### Dependence of the mean nearest-neighbour distance of Ga2TeSe (P-3m1) on strain along [1-100] under uniaxial stress

At which strain along [1-100] under uniaxial stress does the mean nearest-neighbour distance of Ga2TeSe (P-3m1) come to 2.5051 Å, within 0.0005 Å? This is determined from PBE+D3(BJ) calculations carried out in VASP. Within the present scheme, calculations are possible exclusively at -1.5, -0.75, 0, +0.75 and +1.5 %.

Starting at 0 %, the calculation returns 2.5122 Å. The current value is too high. It is known that stretching a crystal usually moves its atoms apart. The search therefore moves to −0.75 %, which yields 2.5085 Å.

A linear estimate from the last two runs gives about −1.44 %. Since −1.5 % is the nearest available setting, it is used next, yielding 2.5048 Å. With this result inside the tolerance, the search ends.